The target is a volume per atom of 28.49 Å³ for LaNbSe4 (I4_1/a). A deviation of up to 0.03 Å³ is acceptable. We change the biaxial strain in the (001) plane and calculate with PBE in VASP 6.6.1. Only the following settings can be chosen for a run: -3, -2, -1 and 0 %.

The first run is at -3 %. It gives 28.30 Å³. The current value is too low. Here the physics helps, since stretching a crystal usually gives it more volume. The next setting is therefore -1 %. It gives 28.70 Å³.

Draw a straight line through the last two runs. It reaches the target at about -2.1 %. The nearest available setting is -2 %, which gives 28.49 Å³. This result is within the tolerance. No more runs are needed.

Let us gather all the runs in one place. The table below shows them in the order they were made.

```
strain (%)  volume per atom (Å³)
-3                         28.30
-1                         28.70
-2                         28.49
```